The aim is to locate the pressure for which MgGeN2 (R3m) has a minimum optical phonon frequency of 140 cm⁻¹, accurate to 1 cm⁻¹, and VASP calculations at the PBEsol level serve this purpose. Because runs can be performed only at 0, 5, 10 and 15 GPa, the discussion that follows is confined to these settings.

At 0 GPa, the initial calculation yields 150 cm⁻¹.

A value that is too high at the very end of the range leaves only the settings on one side to be tried, and the search accordingly moved to 10 GPa, where the result was 140 cm⁻¹.

This lies within the tolerance, and the search ended there.